The maximum zone-centre phonon frequency without LO shift is to be 679.20 cm⁻¹, within 20.00 cm⁻¹, for one of 11 crystals of three elements. Candidates are calculated singly with SevenNet-l3i5+D3(BJ), using SevenNet. The candidates and their volumes per atom, as found in earlier calculations, are given in the table.

```
candidate,structure,volume per atom (Å³)
Al2SbP,R3m,24.33
ScPdAs,half-Heusler,19.10
Cd3Br4F2,I4/mmm,30.76
In2SeS,R3m,28.33
Sn4SeS7,P3m1,23.37
Na2GeO2,P2_12_12_1,14.58
Zr3Hf2O10,R-3m,11.01
HfGe5N8,I-4,12.09
ZnSnO2,P2_1/m,14.67
TiPtS4,P2/m,18.17
Sc3SbO6,R3,12.45
```

In earlier results for crystals of three elements, the volume per atom and maximum zone-centre phonon frequency without LO shift mostly move in opposite directions, a larger volume per atom going with a lower maximum zone-centre phonon frequency without LO shift. This shapes the choice.

The calculation for In2SeS, taken first, gives 263.49 cm⁻¹. The value is too low. Moving to a smaller volume per atom, Na2GeO2 (14.58 Å³) gives 675.14 cm⁻¹. We have found the crystal matching 679.20 cm⁻¹, after two runs.